## Which biaxial strain in the (001) plane gives InP (zinc blende) the minimum direct gap we want?

Here the task is to tune the biaxial strain in the (001) plane until the minimum direct gap of InP (zinc blende) is 1.27 eV, within 0.01 eV. The runs are done with G0W0@LDA in ABINIT 10.8.3. All calculations start from structures relaxed beforehand with PBEsol. The settings you can choose from are -1.2, 0, +1.2 and +2.4 %, and nothing in between can be run.

We start at 0 % and get 1.24 eV. The value lies below the target, and one run alone does not show the direction. So we also calculate at +2.4 % and get 0.96 eV. The direction was wrong. A run on the other side, at -1.2 %, gives 1.26 eV. This is within the tolerance, so the search ends here.